Search over biaxial strain in the (0001) plane for a target density in SiGe (P3m1)

The task is to find the biaxial strain in the (0001) plane at which the density of SiGe (P3m1) reaches 3.67 g/cm³, within 0.02 g/cm³, using PBEsol calculations in CP2K 2026.2. Runs are possible at 0, +1.5, +3 and +4.5 % only, so the answer has to be one of these settings.

With the setting at +3 %, the first result is 3.64 g/cm³. The value so far is too low. Since stretching a crystal usually lowers its density, the next setting is +1.5 %, which gives 3.72 g/cm³. The search ends without a match. Settings +1.5 % and +3 % are neighbours and their results bracket 3.67 g/cm³, yet both fall outside the tolerance. Of the two, +3 % comes closest at 3.64 g/cm³. Linear interpolation puts the target at about +2.4 %.